## Search over biaxial strain in the (10-10) plane for a target density of ZnSe (wurtzite)

Which biaxial strain in the (10-10) plane gives ZnSe (wurtzite) a density of 5.13 g/cm³, within 0.01 g/cm³? Runs with Stillinger-Weber in LAMMPS 22 Jul 2025 settle it. You can run the calculation at -2.4, -1.2, 0, +1.2 and +2.4 %, but at no other setting.

The first run, at 0 %, gives 5.26 g/cm³. The current result is too high. Because stretching a crystal usually lowers its density, the step goes to +2.4 %. It gives 5.13 g/cm³. That meets the target 5.13 g/cm³ within the tolerance. Search complete after two runs.